### Screening crystals of space group R3 that contain oxygen for a target lattice parameter a

This brief searches 10 crystals of space group R3 that contain oxygen for a lattice parameter a of 5.185 Å within 0.030 Å. Candidates are calculated one by one with RPBE in SIESTA. The mean atomic mass of each candidate is already known and is listed below.

```
candidate  mean atomic mass (u)
Al2GaInO6                    33
Al3InO6                      29
Sc3InO6                      35
KNaNb2O6                     34
ScAl2InO6                    31
Sc2AlInO6                    33
LaSc3O6                      37
LaSc2AlO6                    35
LaYSc2O6                     41
Mg2TiSiO6                    22
```

Among crystals of space group R3 that contain oxygen, a higher mean atomic mass has mostly gone with a larger lattice parameter a in earlier results. The choice follows this.

First comes KNaNb2O6. Its lattice parameter a is 5.732 Å. That is too high. The next candidate has a lower mean atomic mass: Al3InO6 (29 u), which gives 5.048 Å. By a linear estimate, the target corresponds to a mean atomic mass of about 30 u. Of the remaining candidates, ScAl2InO6 is closest at 31 u. Its result is 5.197 Å. This crystal is the one sought, and the search ends.